The aim is to find the share of Se replaced by S at which SnPbSe2 (P4/mmm) has a lattice parameter a of 4.116 Å, to within 0.007 Å. The runs use PET-OMAD-S in UPET 0.3.1. Only a fixed set of settings can be run here: 0, 25, 50, 75 and 100 %.

We start at 0 % and get 4.266 Å. We started at the end of the range, and the result came out too high. That leaves settings on one side only. Next is 50 %, which gives 4.197 Å. The last step helped but fell short, so we go on to 75 %, which gives 4.156 Å. The last two runs, joined by a straight line, point to about 99 %. So the next run is at 100 %, the nearest setting available, and it gives 4.119 Å. This meets the target, and we stop.